**Tuning the band gap of ZnS (zinc blende) by thickness of a film with (110) faces**

This search finds the thickness of a film with (110) faces for which ZnS (zinc blende) reaches a band gap of 2.84 eV, with a tolerance of 0.02 eV. Runs use PBE in VASP 6.6.1. Calculations can be set up at 3.8, 5.8, 7.7 and 9.6 Å and at no other settings.

The first run, at 9.6 Å, gives 2.34 eV.

The opening run at the end of the available range fell short of the target. With one side excluded, 5.8 Å is tried next. It gives 2.43 eV.

Continuing in the same direction to 3.8 Å gives 2.83 eV.

This is close enough to 2.84 eV. The search is complete.

The table gives every run from the preceding steps, ordered as they were performed.

```
thickness (Å)  band gap (eV)
9.6                     2.34
5.8                     2.43
3.8                     2.83
```